We want the strain along [001] under uniaxial stress at which YZn (CsCl type) has a mean nearest-neighbour distance of 3.1016 Å, with a tolerance of 0.0010 Å. Each run is a MACE-MPA-0 calculation in MACE. Runs can be done at -3, -1.5, 0, +1.5 and +3 %, and at no other setting.

We start at +3 %. The result is 3.1074 Å. The next run uses +1.5 % and gives 3.1021 Å. This choice follows from two facts: the value so far is too high, and stretching a crystal usually moves its atoms apart. No further runs are needed, because this value is within the tolerance. In total, the search took two runs.